Using vdW-DF-cx in SIESTA 5.4.2, I calculated the band gap for one candidate at a time, to find which of 14 crystals that contain zinc reaches 1.83 eV within 0.07 eV. The calculations used crystal structures that had previously been relaxed with PBE.

The mean atomic mass is already known for every candidate and is listed below:

\begin{tabular}{lr}
\hline
candidate & mean atomic mass (u) \\
\hline
MgHfZn4 (Pmma) & 77 \\
ZnCuSn2O6 (R3) & 46 \\
ZnCdSn2O6 (R3) & 51 \\
Zn2GeSbP (P4mm) & 71 \\
ZnBe3Te2S2 (R3m) & 51 \\
ZnFeSeS (Cm) & 58 \\
CaZnSn2O6 (R3) & 44 \\
ZnSnN2 (Pna2\_1) & 53 \\
MgZn5O6 (R3) & 37 \\
MgZnO2 (Pm) & 30 \\
ZnGeN2 (Pna2\_1) & 42 \\
ZnSiN2 (R3m) & 30 \\
Zn2CdHgS4 (P3m1) & 72 \\
ZnIn4HgO8 (F-43m) & 61 \\
\hline
\end{tabular}

For crystals that contain zinc, earlier results indicate that the band gap is mostly smaller where the mean atomic mass is higher. The choice of candidates followed this.

The first candidate was MgHfZn4, for which the band gap came out as 0.00 eV. The result being too low, the next candidate was ZnGeN2, which has a lower mean atomic mass (42 u). It gave 1.74 eV. On a straight line through the two latest results, the target corresponds to a mean atomic mass of about 40 u. Among the remaining crystals, MgZn5O6 is closest at 37 u. It gave 1.22 eV. The value for MgZn5O6 departed from the target rather than approaching it. The mean atomic mass therefore cannot be all that matters, but the search continued. As the value was too low, I moved to MgZnO2, whose mean atomic mass of 30 u is lower. It gave 1.79 eV. This crystal is therefore the one sought, found after four runs.